The task is to find the biaxial strain in the (001) plane that brings the strain normal to the plane of Mn3Fe13 (P4/mmm) to -1.57 %, within 0.20 %. Each run is a PBEsol calculation in VASP 6.6.1. Runs are available only at -1.5, -0.75, +0.75 and +1.5 %.

We begin at +0.75 %. The result is -0.79 %.

So far the value is too high. We know that a crystal that is stretched in a plane usually gets thinner across it. The search therefore moves to +1.5 %. The result is -1.53 %. The target was -1.57 %. This result lies within the tolerance, so we stop after two runs.